Among 10 crystals of space group R-3, one with a transverse speed of sound of 2.69 km/s, within 0.09 km/s, is sought. Candidates are calculated one at a time with MACE-MPA-0 in MACE. The mean nearest-neighbour distance of the candidates, taken from earlier calculations, is listed below.

| candidate | mean nearest-neighbour distance (Å) |
|---|---|
| AlInO3 | 1.950 |
| ScAlO3 | 1.935 |
| AlGaB2O6 | 1.508 |
| Na2NbBiO6 | 2.093 |
| ScFeBi2O6 | 2.148 |
| Cd2SiGeO6 | 1.926 |
| Li2TaNbO6 | 2.005 |
| TaSn2BiO6 | 2.139 |
| MnNiF6 | 1.863 |
| TeSO6 | 1.721 |

For crystals of space group R-3, earlier results link a larger mean nearest-neighbour distance to lower values of transverse speed of sound in most cases, which guides the choice of candidate. The first result, for AlGaB2O6, is 5.17 km/s. This is above the target. A candidate with a larger mean nearest-neighbour distance should help, and ScAlO3 has one, at 1.935 Å. Its result is 5.00 km/s. This is more than the target, which points toward a larger mean nearest-neighbour distance. ScFeBi2O6, with 2.148 Å, gives 2.63 km/s. This is the crystal that was looked for, and the search ends.